Let's find which of 11 films that contain lead reaches an electron affinity of 3.814 eV, within 0.050 eV. The electron affinity of each candidate comes from PBE in GPAW, one at a time. Earlier calculations give us the band gap for each candidate. They are collected here:

| candidate | crystal structure | film | band gap (eV) |
|---|---|---|---|
| Sn2PbS3(10-10) | P-3m1 | 3.6 Å | 0.57 |
| CaPbO2(100) | Pmma | 4.9 Å | 2.06 |
| Pb3Te2Se(11-20) | P-3m1 | 4.6 Å | 1.22 |
| Cd4PbSe5(100) | Imm2 | 8.9 Å | 1.29 |
| GeSn2Pb(11-20) | P3m1 | 4.6 Å | 0.16 |
| Ge2SnPb3C2(11-20) | P3m1 | 4.1 Å | 0.48 |
| SnPb2S3(010) | P2_1/m | 6.3 Å | 0.58 |
| TiSnPb2O6(010) | Amm2 | 4.0 Å | 1.50 |
| SrPbTe2(11-20) | R-3m | 4.7 Å | 2.17 |
| GePb(110) | zinc blende | 4.5 Å | 0.33 |
| PbSbBrO2(100) | I4mm | 3.9 Å | 2.58 |

Among films that contain lead, a larger band gap has mostly gone with a smaller electron affinity in earlier results, so we can use the band gap as a guide.

So we try GeSn2Pb(11-20) first, and the electron affinity is 4.141 eV. The value is above the target, so we move to Ge2SnPb3C2(11-20), with its larger band gap of 0.48 eV. It gives 4.044 eV. Fitting a straight line through the last two results gives a band gap near 1.24 eV. We pick Pb3Te2Se(11-20), at 1.22 eV, the nearest one left, and get 3.548 eV. Using a straight line through the two latest results, we'd want a band gap of about 0.82 eV. Among those left, SnPb2S3(010) is nearest at 0.58 eV, and its result is 3.820 eV. This result falls within the tolerance, which makes this crystal the one being looked for.